The search covers 12 crystals of space group R3m. The goal is a volume per atom of 29.33 Å³, within 0.60 Å³. One by one, candidates get a PBEsol calculation in VASP. The table below gives the mean atomic mass of each candidate, which is known in advance.

| candidate | mean atomic mass (u) |
|---|---|
| In2SbAs | 106.58 |
| AlGa4As3P2 | 59.26 |
| Si3Sn2Pb2C3 | 77.21 |
| Si9Sn7 | 67.73 |
| GeSnC2 | 53.84 |
| SnPbAs2 | 118.94 |
| VCu3Se3S | 63.82 |
| Al3Ga4Sb7 | 86.58 |
| Hf2WSiO8 | 58.07 |
| ZrHf2Ge2O10 | 50.23 |
| ZnAl4As4S | 50.51 |
| Zn4HgTe2Se3 | 95.42 |

Earlier results give a useful hint, at least for crystals of space group R3m. The mean atomic masses and volumes per atom mostly move together. So a candidate with a higher mean atomic mass likely has a larger volume per atom. The first candidate is Si3Sn2Pb2C3. Its volume per atom comes out at 18.14 Å³. The result is below the target. We turn to a crystal with a higher mean atomic mass: SnPbAs2, at 118.94 u. Its result is 29.57 Å³. The result is within the tolerance of the target value. This crystal is the answer.